This section determines, by PET-OMAD-S calculations in UPET 0.3.1, the pressure that brings the mean nearest-neighbour distance of ScAl3N4 (P3m1) to 1.889 Å within 0.002 Å. The set of permitted settings is restricted to 0, 4, 8 and 16 GPa.

Starting at 0 GPa, the result is 1.915 Å.
The setting 8 GPa is chosen next, since the value so far is too high and pressure usually brings the atoms closer together. The calculation at 8 GPa gives 1.890 Å.
With this result the target of 1.889 Å is reached within the tolerance, and the search stops.